Aim: find the biaxial strain in the (001) plane at which the density of Si5Ge2C3 (Imm2) reaches 3.73 g/cm³, within 0.01 g/cm³. Calculations with PBEsol in GPAW 26.7.0 answer this. Runs are possible only at 0, +1, +2 and +3 %.

The search starts at 0 %. The result is 3.87 g/cm³. Result so far: too high. From physics, stretching a crystal usually lowers its density. The search therefore continues with +1 %, which gives 3.82 g/cm³. Drawing a straight line through the last two results points to about +2.8 %. The next run is at +3 %, the nearest possible. It gives 3.73 g/cm³. This is within the tolerance. The search ends.